Suppose a bulk modulus of 147.40 GPa is required, within 6.00 GPa. Which of 12 crystals that contain silicon provides it? We calculate candidates one at a time, using VASP with PBEsol.

From earlier calculations we already have the volume per atom for every candidate:

| candidate | structure | volume per atom (Å³) |
|---|---|---|
| TiSi2 | Cmcm | 13.914 |
| ZrTaSi2 | P4/mmm | 17.689 |
| LuOs2Si2 | I4/mmm | 16.110 |
| GeSiC2 | P-4m2 | 11.092 |
| Nb3Si | Pm-3n | 16.186 |
| WMoSi4 | P2 | 13.282 |
| ZrSi2 | Cmcm | 16.333 |
| Si2C | Imma | 12.112 |
| In2Si | antifluorite | 24.568 |
| Si7SnC8 | F-43m | 10.985 |
| WSiGe | P4/nmm | 14.156 |
| LiLaSi | P6_3/mmc | 22.387 |

Since earlier results for crystals that contain silicon show that a larger volume per atom mostly comes with a lower bulk modulus, the volume per atom serves as a guide.

The first candidate is Si2C, whose bulk modulus comes out as 154.90 GPa. Too high, then. Next is WMoSi4, whose volume per atom of 13.282 Å³ is larger, and it yields 228.68 GPa. Against the rule of thumb, the result for WMoSi4 moved away from the target, so volume per atom is not all that counts. The search continues. To bring the result down, the search picks a crystal with a larger volume per atom: ZrTaSi2 (17.689 Å³). It gives 144.31 GPa. That result matches the target of 147.40 GPa, and the search stops after three runs.